Using PBE+D3(BJ) calculations in CP2K, one crystal at a time, we look among 11 films that contain arsenic for a band gap of 1.62 eV, within 0.07 eV. From earlier calculations we have the mean nearest-neighbour distance for each candidate. These values are shown below.

\begin{tabular}{lrrr}
\hline
candidate & crystal structure & film & mean nearest-neighbour distance (Å) \\
\hline
AlGaBiAs(11-20) & R3m & 8.6 Å & 2.541 \\
Al2AsP(11-20) & R3m & 3.9 Å & 2.335 \\
Ba6SiGe3As2(010) & – & 8 Å, As at the surface & 2.988 \\
Al2GaAs2P(010) & Imm2 & 12.0 Å & 2.388 \\
Ga5As2P3(110) & – & 10 Å, As at the surface & 2.356 \\
LaAs(110) & rock salt & 10.9 Å & 3.010 \\
AlGa2In3As3P3(10-10) & P31m & 12.3 Å & 2.451 \\
CaCdAsBr(11-20) & P-6m2 & 9.6 Å & 2.733 \\
Al4SbAs3(10-10) & – & 14 Å, Sb at the surface & 2.471 \\
CdSiAs2(11-20) & R3m & 6.1 Å & 2.427 \\
Sr2Ag2PbAs(11-20) & P-6m2 & 4.7 Å & 2.888 \\
\hline
\end{tabular}

For films that contain arsenic, earlier results indicate that mean nearest-neighbour distance and band gap mostly run against each other. A larger mean nearest-neighbour distance tends to mean a smaller value of band gap, and we let this steer the search.

First we calculate LaAs(110) and obtain a band gap of 0.00 eV.

That falls short, so we pick a candidate with a smaller mean nearest-neighbour distance, namely CdSiAs2(11-20) (2.427 Å), which yields 0.00 eV.

The value lies below the target, so the next candidate should have a smaller mean nearest-neighbour distance. We take Al2AsP(11-20), with 2.335 Å, and obtain 2.06 eV.

From a linear estimate through the last two results, the target should lie at a mean nearest-neighbour distance near 2.355 Å. Of the candidates still open, Ga5As2P3(110) at 2.356 Å is nearest. It gives 0.80 eV.

Having completed four runs, we can state the outcome of the exercise. The rule of the search, read against the results obtained, requires a mean nearest-neighbour distance between 2.335 Å and 2.356 Å if the crystal is to reach 1.62 eV. Since none of the remaining candidates has a mean nearest-neighbour distance in that range, the search stops here without a match, the nearest result being 2.06 eV for Al2AsP(11-20).